To find the biaxial strain in the (0001) plane at which MgZnO2 (R-3m) attains a density of 5.049 g/cm³, within 0.020 g/cm³, we performed a series of r2SCAN+D3(BJ) calculations with VASP. Since runs are possible only at 0, +1.5, +3 and +4.5 %, the answer is restricted to these values.

At 0 %, the initial run gives 5.383 g/cm³.

It is known that stretching a crystal usually lowers its density. As the current result was too high, this pointed to +3 % as the next setting, and the run there gave 5.165 g/cm³.

The straight line defined by the last two results crosses the target at approximately +4.6 %, so the next run was made at +4.5 %, the nearest available setting. It yields 5.062 g/cm³.

The result is thus within the tolerance, and the search concluded after three runs in total.